Which of 8 films that contain fluorine has an electron affinity of 6.258 eV, within 0.200 eV? The electron affinity is calculated with PBEsol in the unnamed plane-wave code, one candidate at a time.

The following table lists the band gap for every candidate, taken from earlier calculations.

| candidate | crystal structure | film | band gap (eV) |
|---|---|---|---|
| CdF2(110) | fluorite | 21.0 Å | 2.8 |
| PbClF(100) | P4/nmm | 6.1 Å | 3.3 |
| ThNa2F6(10-10) | P-62m | 15.6 Å | 6.5 |
| Ca6Pb4S5F10(11-20) | – | 10 Å, Pb at the surface | 2.3 |
| NaMgF3(001) | Pnma | 10.7 Å | 5.9 |
| Cs3AlF6(110) | Fm-3m | 9.8 Å | 5.1 |
| LiAgF4(001) | P2_1/c | 12.1 Å | 0.6 |
| BaZnF4(010) | Cmc2_1 | 7.3 Å | 4.6 |

Among films that contain fluorine, a larger band gap has mostly gone with a smaller electron affinity in earlier results, and the search uses this as a guide.

The first candidate is BaZnF4(010), with an electron affinity of 2.698 eV. To raise the result, a crystal with a smaller band gap is taken: Ca6Pb4S5F10(11-20) (2.3 eV). Its result is 2.770 eV. Since the value lies below the target, LiAgF4(001) is chosen next for its smaller band gap of 0.6 eV. It yields 7.783 eV. No untried candidate has a band gap between 0.6 eV and 2.3 eV, the range in which the results and the search rule place the wanted crystal. The search therefore stops without a find. Of the crystals computed, LiAgF4(001) came closest, at 7.783 eV.